The question addressed is which of 9 films that contain oxygen reaches an electron affinity of 3.711 eV, within 0.080 eV. The electron affinity is obtained candidate by candidate from PBE calculations in Quantum ESPRESSO.

Earlier calculations provide the band gap for every candidate, as given in the following table.

<table>
<tr><th>candidate</th><th>crystal structure</th><th>film</th><th>band gap (eV)</th></tr>
<tr><td>Mg3ZnO4(010)</td><td>C2/m</td><td>4.5 Å</td><td>0.7</td></tr>
<tr><td>Cu3AgO2(0001)</td><td>R-3m</td><td>12.5 Å</td><td>0.9</td></tr>
<tr><td>Nb2O5(100)</td><td>C2/m</td><td>19.4 Å</td><td>1.5</td></tr>
<tr><td>ScAlO3(001)</td><td>Pnma</td><td>7.5 Å</td><td>3.6</td></tr>
<tr><td>CaMnO3(100)</td><td>Pnma</td><td>8.0 Å</td><td>0.2</td></tr>
<tr><td>LiAlO2(001)</td><td>P4_12_12</td><td>7.9 Å</td><td>3.8</td></tr>
<tr><td>LaAgO2(11-20)</td><td>R-3m</td><td>3.8 Å</td><td>2.7</td></tr>
<tr><td>Na2Nb2SeO5(10-11)</td><td>–</td><td>9 Å, Se at the surface</td><td>2.5</td></tr>
<tr><td>Li2TaNbO6(11-20)</td><td>R-3</td><td>5.2 Å</td><td>3.6</td></tr>
</table>

In earlier results for films that contain oxygen, the crystals with a larger band gap mostly have a smaller electron affinity. The search makes use of this.

The first calculation, for Nb2O5(100), gives 4.373 eV. Since the result is too high, the search moves to a larger band gap. The candidate Na2Nb2SeO5(10-11), whose band gap is 2.5 eV, gives 3.754 eV. Accordingly, this is the crystal sought, and the search is concluded.